To find which of 10 crystals of three elements reaches a minimum direct gap of 0.846 eV within 0.070 eV, candidates are calculated in turn with HSE06@PBE in GPAW. The calculations start from structures that had previously been relaxed with PBE+D3(BJ). The mean atomic mass of each candidate is known beforehand and appears in the table below.

```
candidate         mean atomic mass (u)
Sb4S3O3 (C2)                      63.1
SbBrO (Pnma)                      72.6
SnSeS (P1)                        76.6
ZnSnO2 (P2_1/m)                   54.0
HgSO4 (Pmn2_1)                    49.4
ZnGa2S4 (I-4)                     47.6
W4Se5S3 (Cm)                     102.2
ZrHf2S6 (P-31m)                   71.2
SiPbN2 (R3m)                      65.8
Ga2TeSe (P6_3mc)                  86.5
```

Among crystals of three elements, a higher mean atomic mass has mostly gone together with a smaller minimum direct gap in earlier results, and the search uses this as a guide. We begin with SbBrO, for which the calculation gives 3.339 eV. Since the last result is too high, Ga2TeSe is chosen next for its higher mean atomic mass of 86.5 u. The calculation gives 0.869 eV. This crystal is therefore the one that was looked for, and the search ends here.